**The lattice parameter a of Ni4W (I4/m) as a function of share of Ni replaced by Pt**

Problem: determine the share of Ni replaced by Pt that gives Ni4W (I4/m) a lattice parameter a of 6.2643 Å ± 0.0300 Å. Method: r2SCAN, as run in the unnamed code. Only the settings 0, 25, 50, 75 and 100 % can be computed.

The search starts at 50 %. The result there is 5.9991 Å. The result falls short of the target, but from one run alone the direction of change is unknown. A second run at 25 % gives 5.8540 Å. A straight line through the last two points puts the target near 96 %. We run at 100 %, the nearest available setting, and obtain 6.2463 Å. The target is reached within the tolerance after three runs, and the search ends here.